This section follows a search through 8 point defects in crystals that contain antimony for a defect formation energy of 2.581 eV, with a tolerance of 0.090 eV, where each candidate was calculated in turn with PBE in VASP 6.6.1. The table below lists the maximum shift of a host atom of each candidate, as known from earlier calculations.

| candidate | crystal structure | defect | max. shift of a host atom (Å) |
|---|---|---|---|
| Ta3Sb | Pm-3n | H interstitial, cell of 33 atoms | 0.061 |
| Al3GaSb3As | R3m | Sb vacancy (next to 1 Al and 3 Ga), cell of 31 atoms | 0.713 |
| AlGa4InSb6 | P3m1 | Sb-on-Ga antisite (site 4 of 4), cell of 36 atoms | 0.257 |
| AlInSbN | P3m1 | Sb vacancy, cell of 35 atoms | 0.546 |
| Ga2InSb3 | P3m1 | Sb vacancy (next to 3 Ga and 1 In), cell of 23 atoms | 1.192 |
| Bi3SbTe6 | – | Te vacancy (site 4 of 6), sheet, cell of 19 atoms | 0.296 |
| Co2Cu2SbAs | P4mm | Cu vacancy (next to 4 As, 4 Co and 1 Sb), cell of 23 atoms | 0.041 |
| Sr2Pd4SbAs2P | P4mm | As-on-Pd antisite (next to 2 As and 2 P), cell of 30 atoms | 0.476 |

For point defects in crystals that contain antimony, previous results indicate that the defect formation energy is mostly higher when the maximum shift of a host atom is larger, and the search made use of this.

1. The first candidate is the Sb-on-Ga antisite in AlGa4InSb6, whose defect formation energy comes out as 1.471 eV.
2. Since the result lies below the target, the next candidate has a larger maximum shift of a host atom. It is the Sb vacancy in Al3GaSb3As, at 0.713 Å, and it gives 2.640 eV.

The value is close enough to 2.581 eV to identify this crystal as the one sought, after two runs.